## Screening crystals that contain selenium for a given effective hole mass

An effective hole mass of 0.255 mₑ, within 0.030 mₑ, is the target. The 11 candidates are crystals that contain selenium, and each is calculated individually with PBE in GPAW 26.7.0.

The table below lists the minimum direct gap for each candidate. The values come from earlier calculations.

| candidate | structure | minimum direct gap (eV) |
|---|---|---|
| ZnCd3Te2Se2 | Cmm2 | 0.48 |
| Na3PSe4 | P-42_1c | 1.12 |
| GePSe3 | P2_1/c | 1.45 |
| Zr3TiSe8 | Amm2 | 0.71 |
| Zn2AlCuSe4 | I-42m | 0.82 |
| BaLi2SnSe4 | I-42m | 1.63 |
| Cd2SeS | Cm | 0.72 |
| BeCd2Te2Se | P3m1 | 0.55 |
| Zn5Cd3Se3S5 | Cm | 1.08 |
| GeSeS | I2_12_12_1 | 1.88 |
| Zn2HgSe2S | I-4m2 | 0.38 |

The choice of candidates rests on earlier results for crystals that contain selenium. In these, the effective hole mass is mostly larger where the minimum direct gap is larger.

The first candidate is BaLi2SnSe4. Its effective hole mass comes out as 0.753 mₑ.

The result is above the target. The next candidate, Zn5Cd3Se3S5, has a smaller minimum direct gap of 1.08 eV and gives 0.353 mₑ.

A straight line through the last two results puts the target at a minimum direct gap of about 0.95 eV. Of the crystals left, Zn2AlCuSe4 comes nearest (0.82 eV) and gives 0.297 mₑ.

Line through the last two results: minimum direct gap ≈ 0.62 eV. Nearest candidate left is BeCd2Te2Se at 0.55 eV. It gives 0.223 mₑ.

A straight line through the last two points indicates a minimum direct gap of about 0.67 eV, and Zr3TiSe8, whose minimum direct gap of 0.71 eV is the nearest among the rest, returns 0.272 mₑ.

The result meets the target of 0.255 mₑ within the tolerance. This crystal is the one sought, and the search ends after five runs.